This search goes through 12 crystals of two elements until one reaches a bulk modulus of 117.5 GPa within 4.0 GPa. Calculations use PBEsol in VASP 6.6.1, one candidate at a time.

Known values of volume per atom from earlier calculations are collected here for all candidates.

```
candidate	volume per atom (Å³)
MnAl3 (Cu3Au type)	13.88
TlCl (rock salt)	31.70
Ag2H (CdI2 type)	12.03
SiSb2 (Pa-3)	24.34
SnAs (rock salt)	23.34
NiW3 (Fm-3m)	14.57
SrPd2 (cubic Laves)	19.63
CaGe2 (I4/mmm)	21.32
RbSb2 (cubic Laves)	32.40
CaTe (zinc blende)	43.16
PbBi (WC type)	30.11
SrLa3 (Cu3Au type)	37.17
```

In earlier results for crystals of two elements, the bulk modulus is mostly lower where the volume per atom is larger. The search relies on this within these crystals.

We start with Ag2H. Its bulk modulus comes out as 121.9 GPa.

Since the value is too high, we choose MnAl3, whose volume per atom is larger at 13.88 Å³. The result is 119.2 GPa.

This crystal matches the target of 117.5 GPa, and the search ends after two runs.